**Target density for Ta2SO4 (C2/m): search over pressure**

The pressure is sought at which Ta2SO4 (C2/m) has a density of 5.28 g/cm³, to within 0.01 g/cm³. The density is calculated with PBEsol using SIESTA. Runs can be performed at 0, 1.5, 3 and 6 GPa, and at no other setting.

The search starts at 0 GPa, with a result of 5.21 g/cm³. It is known that pressure raises the density. As the value was too low, the search moved to 1.5 GPa, and the result was 5.28 g/cm³. The result agrees with the target of 5.28 g/cm³ within the tolerance, so no further runs were made.